Screening of crystals that contain hafnium for a target density of states near the Fermi level

Among 12 crystals that contain hafnium, the one with a density of states near the Fermi level of 0.29 states/eV per atom, within 0.03 states/eV per atom, is sought. The density of states near the Fermi level is calculated for one candidate at a time with PBEsol in SIESTA 5.4.2. Earlier calculations provide the volume per atom of every candidate, as summarised in the table below.

```
candidate         volume per atom (Å³)
HfNbN2 (P3m1)                     13.7
HfTiV2Si4 (Pm)                    14.4
Zr2HfMoC2N2 (Cm)                  12.1
HfV2W3 (Cmmm)                     15.5
HfNiSiGe (Pm)                     15.3
HfTiW2Si4 (Pm)                    14.8
Sc2HfN3 (P-3m1)                   11.3
Hf5Te4 (I4/m)                     23.6
Hf2Zn (I4/mmm)                    18.8
HfMoCN (P3m1)                     11.0
Zr2Hf2N3 (R3m)                    13.3
ZrHf (R-3m)                       22.0
```

The choice of the next candidate was guided by earlier results for crystals that contain hafnium, according to which the density of states near the Fermi level mostly rises with the volume per atom. Starting with Sc2HfN3, a value of 0.17 states/eV per atom is obtained. A crystal with a larger volume per atom is required because the result lies below the target. Zr2Hf2N3, with a volume per atom of 13.3 Å³, is calculated next and gives 0.63 states/eV per atom. A straight line through the last two results places the target at a volume per atom of about 11.8 Å³. Of the remaining candidates, Zr2HfMoC2N2 (12.1 Å³) comes closest and gives 0.51 states/eV per atom. A volume per atom between 11.3 Å³ and 12.1 Å³ is indicated by the search rule together with the results obtained so far. Since no untried candidate has a volume per atom within these bounds, no further calculations were carried out. The closest result, 0.17 states/eV per atom, was obtained for Sc2HfN3.